For GaIn3Bi4 (Pmm2), we searched for the biaxial strain in the (100) plane yielding an in-plane stress of 0.40 GPa within 0.09 GPa, with each run calculated at the PBEsol level in VASP. Runs can be carried out only at -2.4, -1.2, +1.2 and +2.4 %, with no intermediate settings.

The search starts at −2.4 % with a result of −0.99 GPa. It is known that more stretching needs more tensile stress. As the value reached so far is too low, the search moves to the side this points to, where −1.2 % gives −0.48 GPa. A straight line through the last two runs reaches the target at about +0.9 %. The nearest available setting is +1.2 %, which gives 0.41 GPa. The value is within the tolerance, which ends the search.

Each of the runs mentioned above appears in the table below, which preserves the order of execution.

```
strain (%)  in-plane stress (GPa)
−2.4                        −0.99
−1.2                        −0.48
1.2                          0.41
```